Calculations with PET-OMAD-S in UPET 0.3.1 determine at which biaxial strain in the (001) plane the density of KLaTi2O6 (P4/mmm) reaches 5.051 g/cm³ within 0.007 g/cm³. Runs exist for -2, -1, 0, +1 and +2 % and for no other setting.

The calculation at 0 % comes first and gives 5.168 g/cm³.
The current value is too high, and stretching a crystal usually lowers its density. Accordingly, +1 % is tried next and yields 5.050 g/cm³.
This is within tolerance of the target, and the search ends.
Interpolation between the runs places exactly 5.051 g/cm³ at about +0.99 %.